At what pressure is the lattice parameter a of ZrTiN2 (P4/mmm) equal to 3.144 Å, within 0.001 Å? PBE calculations in Quantum ESPRESSO give the answer. Runs are possible only at the following settings: 0, 1.5, 3 and 6 GPa.

At 0 GPa the result is 3.150 Å.

The value so far is too high. Since pressure usually shortens the lattice parameters, the next setting is 1.5 GPa. It gives 3.144 Å.

That result is close enough to 3.144 Å. The search stops after two runs.